This search looks for the biaxial strain in the (0001) plane at which TaCrSe2S2 (P3m1) reaches a density of 6.69 g/cm³, within 0.02 g/cm³. I ran the calculations with rev-vdW-DF2 in VASP 6.6.1. My runs are restricted to a fixed set of settings, namely -1.5, -0.75, 0, +0.75 and +1.5 %.

I started at -1.5 % and obtained 6.79 g/cm³. The value so far is too high. Since stretching a crystal usually lowers its density, I moved to 0 %, which gave 6.62 g/cm³. The linear estimate from the two latest runs is -0.62 %. Taking the nearest setting, -0.75 %, I obtained 6.70 g/cm³. The result lies within the tolerance of the target, so no further runs are needed.